Among 15 crystals that contain gallium, the search looks for a transverse speed of sound of 5.77 km/s, within 0.10 km/s. Each candidate receives its own calculation with PET-MAD-S 1.6+D3(BJ) in UPET. The following table gives the volume per atom of each candidate from earlier calculations.

<table>
<tr><th>candidate</th><th>structure</th><th>volume per atom (Å³)</th></tr>
<tr><td>Ga3In2N5</td><td>I-4m2</td><td>12.8</td></tr>
<tr><td>AlGa3TlSb5</td><td>R3m</td><td>30.1</td></tr>
<tr><td>Sc4AlGaIn2N8</td><td>Cm</td><td>10.8</td></tr>
<tr><td>Al2Ga3Sb3As2</td><td>Imm2</td><td>26.1</td></tr>
<tr><td>ScAlGa2Se6</td><td>R3</td><td>21.6</td></tr>
<tr><td>Al3GaPN3</td><td>P6_3mc</td><td>12.6</td></tr>
<tr><td>AlGa2InSb4</td><td>P3m1</td><td>30.0</td></tr>
<tr><td>AlGa3In2As3P3</td><td>P1</td><td>22.9</td></tr>
<tr><td>AlGaIn2P4</td><td>Pmm2</td><td>22.6</td></tr>
<tr><td>AlGa4P5</td><td>I-4</td><td>20.0</td></tr>
<tr><td>LiGaS2</td><td>I-42d</td><td>19.6</td></tr>
<tr><td>Sc4GaN5</td><td>R3m</td><td>13.7</td></tr>
<tr><td>GaSb</td><td>zinc blende</td><td>28.4</td></tr>
<tr><td>Al5GaN6</td><td>P31m</td><td>10.5</td></tr>
<tr><td>Ga2Cu2SeS3</td><td>C2</td><td>19.1</td></tr>
</table>

The search relies on a trend from earlier results for crystals that contain gallium: where the volume per atom is larger, the transverse speed of sound is mostly lower.

The first candidate is Ga3In2N5. Its transverse speed of sound is 3.54 km/s. Too low. A candidate with a smaller volume per atom follows, namely Al5GaN6 at 10.5 Å³, and yields 5.72 km/s. This crystal meets the target of 5.77 km/s, so no further candidate follows.